### Matching a wanted electron affinity within films with (100) faces

This search runs through 12 films with (100) faces one by one. It stops at an electron affinity of 4.070 eV, within 0.090 eV. All calculations use LDA in CP2K. These calculations start from structures relaxed with r2SCAN. Earlier calculations give the band gap of each candidate:

| candidate | crystal structure | film | band gap (eV) |
|---|---|---|---|
| La2SbTe3(100) | P4/nmm | 8.8 Å | 0.197 |
| GaIn3Te2Se2(100) | C2 | 4.1 Å | 1.300 |
| CdHg4Te5(100) | I-4m2 | 9.2 Å | 0.792 |
| YSc2InN4(100) | I4/mmm | 7.0 Å | 0.959 |
| YSc4N5(100) | I4/m | 7.2 Å | 0.616 |
| In3As2P(100) | Imm2 | 8.5 Å | 0.899 |
| LaCuSO(100) | P4/nmm | 7.9 Å | 1.657 |
| Al2Ga3As5(100) | I-4m2 | 6.0 Å | 0.283 |
| GaAlN2(100) | Pca2_1 | 5.4 Å | 2.232 |
| TiGeO4(100) | I-4m2 | 7.4 Å | 2.863 |
| KHF2(100) | I4/mcm | 11.2 Å | 6.834 |
| In5Sb2As3(100) | I-4m2 | 8.9 Å | 0.550 |

Among films with (100) faces, a larger band gap mostly goes with a smaller electron affinity. Earlier results show this. The choice of candidate follows it.

The opening candidate, CdHg4Te5(100), yields 4.362 eV. The value lies above the target. A candidate with a larger band gap is needed. GaIn3Te2Se2(100), at 1.300 eV, gives 4.127 eV. This crystal meets the target of 4.070 eV. The search stops.